Tuning the mean nearest-neighbour distance of Ti2Nb2VN5 (I4mm) by biaxial strain in the (100) plane

This entry tracks a search for the biaxial strain in the (100) plane that brings the mean nearest-neighbour distance of Ti2Nb2VN5 (I4mm) to 2.1028 Å, within 0.0020 Å, using PBEsol calculations in VASP. Bear in mind that we can only look at -2, -1, 0, +1 and +2 %, since those are the settings for which runs can be done here.

The search begins at 0 %, which gives 2.0878 Å. The value so far is too low. Since stretching a crystal usually moves its atoms apart, the next setting to try is +1 %, which gives 2.0964 Å. A straight-line estimate through the last two runs lands at about +1.7 %. Since +2 % is the nearest available setting, that was run next, giving 2.1035 Å. The search is finished: the result lies within the tolerance, reached in three runs.